Target: a lattice parameter c of 9.3304 Å for Al5Sb2As3 (C2), within 0.0200 Å. I vary the share of As replaced by P and calculate with PBE, using VASP. Runs are possible at 0, 33.3, 66.7 and 100 % only.

First run, at 0 %: 9.3628 Å.
I started at one end of the available settings and the value was too high. Every remaining setting lies on one side. With 33.3 % the value is 9.2752 Å.
Neither 0 % nor 33.3 % is within the tolerance, although the target falls between their results. Closest: 0 %, giving 9.3628 Å. Linear interpolation puts 9.3304 Å at about 12 %.